For TaSe2 (P6_3/mmc), the question was at which biaxial strain in the (0001) plane its density would equal 8.84 g/cm³, within 0.02 g/cm³. It was answered with PBE+D3(BJ) calculations run in the unnamed code. Runs were possible only at -0.75, 0, +0.75 and +1.5 %.

The search began at 0 %, which gave 8.74 g/cm³. The value so far was too low. Since stretching a crystal usually lowers its density, the next run used −0.75 %, which gave 8.84 g/cm³. That value was close enough to 8.84 g/cm³, and the search stopped there, having taken two runs.